### Finding the biaxial strain in the (0001) plane that gives RuMo7N8 (P-3m1) its target mean nearest-neighbour distance

We want the biaxial strain in the (0001) plane at which the mean nearest-neighbour distance of RuMo7N8 (P-3m1) comes to 2.1250 Å, give or take 0.0006 Å, and we are finding it with PBEsol in Quantum ESPRESSO 7.5. We can carry out the calculations at -1.5, -1, -0.5 and 0 %, and at no other settings.

Starting from 0 %, we get 2.1362 Å. So far the result is too high. Since stretching a crystal usually moves its atoms apart, we moved to −0.5 % next, and that gave 2.1324 Å. From the last two points, a straight line hits the target at roughly −1.47 %. The closest setting on offer is −1.5 %, with a result of 2.1251 Å. The target is reached at −1.5 %, with a result of 2.1251 Å. In all, the search needed three runs.

The table below lists every run described above, in the order in which it was done.

```
strain (%)  mean nearest-neighbour distance (Å)
0                                        2.1362
−0.5                                     2.1324
−1.5                                     2.1251
```